Tuning the volume per atom of Cu3N (Pm-3m) by varying the biaxial strain in the plane normal to [111]

Using the unnamed code with LDA, we search for the biaxial strain in the plane normal to [111] at which the volume per atom of Cu3N (Pm-3m) equals 12.91 Å³ within 0.01 Å³. The set of available settings is limited to 0, +0.5, +1, +1.5, +2 and +2.5 %.

Starting at +2 %, we obtain 12.99 Å³.

The current value is too high, and stretching a crystal usually gives it more volume. This points towards +0.5 %, where the result is 12.91 Å³.

This result is close enough to the target, so no further runs are needed.